### Which pressure gives Ti8Si5Ge3 (Cm) the wanted mean nearest-neighbour distance

The target is a mean nearest-neighbour distance of 2.513 Å for Ti8Si5Ge3 (Cm), within 0.002 Å, and the setting to find is the pressure. The runs used PBE in VASP. Settings other than 0, 2, 4 and 8 GPa cannot be run.

At 0 GPa, the first run gives 2.536 Å. The value so far is too high. Since pressure usually brings the atoms closer together, the next run was 2 GPa, which gave 2.524 Å. Drawing a straight line through the last two results puts the target near 3.8 GPa. I ran the nearest setting, 4 GPa, and got 2.514 Å. That is close enough to 2.513 Å, so no further runs are needed.